This section reports on a search for the biaxial strain in the (0001) plane at which VInP2Br2 (P-6m2) attains an in-plane stress of 1.243 GPa, with a tolerance of 0.100 GPa. All runs use PBE+D3(BJ) in GPAW 26.7.0. Calculations can be carried out only at the following settings: -1, -0.5, +0.5 and +1 %.

The initial run was made at -0.5 % and produced -0.633 GPa.

It is established that more stretching needs more tensile stress. Given that the value so far is too low, the next setting to examine is +1 %, and its result is 1.193 GPa.

The search is therefore complete, having required two runs in total.